## Search for the share of La replaced by Y that gives LaN (rock salt) the wanted lattice parameter a

For LaN (rock salt), the share of La replaced by Y was sought at which the calculated lattice parameter a equals 5.016 Å within 0.020 Å. All runs used r2SCAN in the unnamed code. Runs are restricted to 0, 25, 50, 75 and 100 %.

Starting at 100 %, the calculation yields 4.896 Å. Here the opening run sat at a limit of the range and came out too low. The search therefore turns to the remaining side, where 50 % gives 5.119 Å.

Next, 75 % is chosen as the available setting nearest to 73 %, where a straight line through the last two results meets the target. It gives 5.014 Å. That is close enough to 5.016 Å, and the search concludes after three runs.

Below, the complete set of runs described in this section is given in the sequence in which they were made.

```
share replaced (%)  a (Å)
100                 4.896
50                  5.119
75                  5.014
```